The question is which of 16 crystals of space group F222 comes within 0.060 Å of a lattice parameter b of 8.614 Å. Calculations with SevenNet-0 in SevenNet 0.13.0 check one candidate at a time. For every candidate, the mean atomic mass is known in advance:

```
candidate,mean atomic mass (u)
HfNiSi2Ge2,73.1
Hf3Co4Ni2Si6,70.5
TiVGe4,64.9
TiWSi2Ge2,72.2
TiNbSi4,42.2
ZrTiSi4,41.9
ScVGe4,64.4
TiMoSi2Ge2,57.5
TiSiGe,49.5
LuVGe4,86.1
TiVSi4,35.2
TiNiSi2Ge2,51.3
VNiSi2Ge2,51.8
ScTaGa2As2,85.9
HfCoNiSi2,70.5
ZrVGe4,72.1
```

Earlier results for crystals of space group F222 show a trend: the mean atomic masses and lattice parameters b mostly rise together. This trend steers the choice of the next candidate. The first calculation treats TiNiSi2Ge2 and yields 7.984 Å. That is too low, so the next candidate has a higher mean atomic mass: ZrVGe4, at 72.1 u. It gives 8.638 Å. This crystal meets the target of 8.614 Å. The search ends after two runs.